Here is the question. At which pressure does the lattice parameter a of Zn3CdTe3Se (P3m1) reach 4.29 Å, within 0.01 Å? We answer it with Stillinger-Weber calculations in LAMMPS. The catch is that runs exist for 0, 1.5, 3 and 4.5 GPa and for nothing in between.

We start at 3 GPa. The result is 4.22 Å. The value came out too low. What we know is that pressure usually shortens the lattice parameters. So 1.5 GPa is the sensible next step. It gives 4.25 Å. From a straight line through the last two runs, the target sits at roughly −0.5 GPa. Running at 0 GPa, the closest option, gives 4.29 Å. That is close enough to the target. The search took three runs.